Which of 11 films with (11-20) faces has an electron affinity of 4.32 eV, within 0.06 eV? The search answers this by calculating one candidate at a time with HSE06 in VASP. Atomic positions and cells were relaxed beforehand with PBE.

For each candidate, the band gap is already known from previous calculations. The table collects these values.

```
candidate	crystal structure	film	band gap (eV)
GaIn2Sb2As(11-20)	P3m1	6.7 Å	0.9
AlGaInAs3(11-20)	P3m1	6.2 Å	1.0
Hg3TeSeS(11-20)	P3m1	6.7 Å	1.4
GaInSbAs(11-20)	P3m1	6.6 Å	1.3
AlInCdO4(11-20)	R3m	5.0 Å	2.2
GaIn2As3(11-20)	P3m1	6.4 Å	1.1
Mg2SeS(11-20)	P3m1	4.1 Å	3.9
Cd2AsCl(11-20)	P3m1	6.7 Å	1.7
SiGe4Sn(11-20)	P3m1	8.3 Å, H-capped	1.5
Li2ICl(11-20)	R-3m	6.0 Å	4.5
SiGe5(11-20)	P3m1	8.1 Å, H-capped	1.7
```

Within films with (11-20) faces, the electron affinity is mostly smaller where the band gap is larger. This rule from earlier results directs the search.

1. The first candidate is AlGaInAs3(11-20). Its electron affinity comes out as 4.52 eV.
2. The result is too high. So the search turns to a larger band gap. The choice is GaInSbAs(11-20), at 1.3 eV. Its result is 4.11 eV.
3. A linear estimate gives about 1.1 eV for the band gap. Among the remaining crystals, GaIn2As3(11-20) at 1.1 eV is nearest. It gives 4.30 eV.

GaIn2As3(11-20) gives 4.30 eV, close enough to 4.32 eV. No further candidate is needed.